We search among 8 crystals of space group I-42m for a crystal with a formation energy of −0.391 eV/atom, within 0.040 eV/atom. We calculate the formation energy for one candidate at a time with PBEsol in the unnamed plane-wave code. We list the known mean atomic mass of the candidates below.

| candidate | mean atomic mass (u) |
|---|---|
| Mg2ZnHgS4 | 55.35 |
| CdAg2SiTe4 | 108.33 |
| CdAu2SiTe4 | 130.60 |
| CdCu2SiTe4 | 97.25 |
| ZnAg2SnS4 | 66.01 |
| Ta3GeO8 | 61.96 |
| Mg2AlAgS4 | 38.96 |
| Co4PtRuSi6 | 58.37 |

We select candidates using earlier results for crystals of space group I-42m, in which a higher mean atomic mass mostly accompanies a higher formation energy. The first candidate is CdCu2SiTe4, whose formation energy comes out at −0.133 eV/atom. The value exceeds the target. We therefore choose ZnAg2SnS4, whose mean atomic mass is lower at 66.01 u, and obtain −0.388 eV/atom. With this result inside the tolerance, the search identifies this crystal and concludes after two runs.